We want the biaxial strain in the (0001) plane at which the phonon-limited electron mobility at 300 K in the strained plane of Zn2SeS (P3m1) comes to 516 cm²/(V s), give or take 2 cm²/(V s), and we are finding it with PBEsol in Quantum ESPRESSO. The mobility also draws on other calculations: HSE06 bands from VASP, and GGA electron–phonon couplings from Quantum ESPRESSO. For now, the set of settings we can run is limited to -1.5, -1, -0.5 and 0 %.

The first run, at 0 %, gives 485 cm²/(V s). A value that is too low from the very end of the range narrows things down to one side. Our next run therefore used -0.5 %, and it returned 496 cm²/(V s).

The linear estimate from the two most recent runs is about -1.41 %, so we went to the nearest available setting, -1.5 %. That gives 516 cm²/(V s). This is close enough to the target of 516 cm²/(V s), and we stop after three runs.